At which biaxial strain in the (0001) plane does the strain normal to the plane of La2O3 (P-3m1) reach -1.837 %, within 0.400 %? PBE+D3(BJ) calculations in SIESTA 5.4.2 answer this. The answer is limited to the computed settings, which are -3, -1.5, +1.5 and +3 %.

At -1.5 %, the starting point, the result is 1.762 %.

So far the value is too high. It is known that a crystal that is stretched in a plane usually gets thinner across it. Accordingly +1.5 % is tried next and yields -1.840 %.

The result lies within the tolerance, and the search stops here.